The task is to identify which of 9 crystals that contain molybdenum has a shear modulus of 146.3 GPa within 3.0 GPa. Candidates are calculated one after another with PET-MAD-S 1.6, using UPET. For each candidate, the formation energy has been obtained in earlier calculations. These values are collected in the table below.

| candidate | structure | formation energy (eV/atom) |
|---|---|---|
| ZrTi2MoC4 | P2/m | -0.7728 |
| NbWMo2 | Cmm2 | -0.0264 |
| Ti2MoCN2 | I4/mmm | -1.2651 |
| TaWMoN3 | R3 | -0.6502 |
| TaMo3 | Fm-3m | -0.1145 |
| W2MoSi3Ge3 | I4mm | -0.1371 |
| NbWMoSi6 | Fmm2 | -0.3968 |
| VMo3N4 | P2/m | -0.6896 |
| HfTaMo4 | Cmmm | -0.1498 |

In earlier results for crystals that contain molybdenum, the formation energy and the shear modulus mostly change in opposite directions. This relation, limited to crystals that contain molybdenum, served as a guide in the search. The search is started with NbWMo2, which gives 88.0 GPa. This result is too low, so a crystal with a lower formation energy is taken next: VMo3N4, with a formation energy of -0.6896 eV/atom. It gives 174.9 GPa. A straight line through the last two results places the target at a formation energy of about -0.4713 eV/atom. Of the remaining candidates, NbWMoSi6 (-0.3968 eV/atom) comes closest and gives 157.9 GPa. A linear estimate from the two most recent results points to a formation energy of about -0.1970 eV/atom. The nearest remaining candidate is HfTaMo4, with -0.1498 eV/atom, for which 95.3 GPa is obtained. The search for a crystal with 146.3 GPa was ended after four runs. The results indicate that such a crystal should have a formation energy between -0.3968 eV/atom and -0.1498 eV/atom, yet the untried candidates all lie outside this range. The closest result is that of NbWMoSi6, 157.9 GPa.